A step-by-step screen of crystals of space group Pm for a wanted longitudinal speed of sound

In this example we have 12 crystals of space group Pm and want to find one whose longitudinal speed of sound is 5.4 km/s, within 0.1 km/s. The longitudinal speed of sound is calculated for one candidate at a time, using MACE-MPA-0 in MACE 0.3.16.

We can draw on earlier calculations here, since they give the volume per atom of every candidate. The table that follows summarizes them.

```
candidate    volume per atom (Å³)
Ti4Ni3IrSi4                  13.6
Ta4NbW3C4                    13.3
Zr2Ni2SiGe3                  15.8
Ti2CoPdSi4                   14.6
ZnSiH2O4                      7.8
Ta2VCN2                      10.9
CrCo2NiB4                     8.0
NiAu2PdSi4                   15.1
CoPd5Si2Ge                   14.2
NbPt4MoSi6                   15.0
AlCu3Ag3Sn                   16.0
AlNiCu2Ag                    13.7
```

We can let earlier results guide the search. Among crystals of space group Pm, those with a larger volume per atom have mostly shown a lower longitudinal speed of sound. A first calculation for ZnSiH2O4 gives 7.1 km/s. Since the result is too high, the next candidate should have a larger volume per atom. Ta4NbW3C4, at 13.3 Å³, gives 5.5 km/s. That is close enough to 5.4 km/s, which makes this crystal the one we wanted. We needed two runs to find it.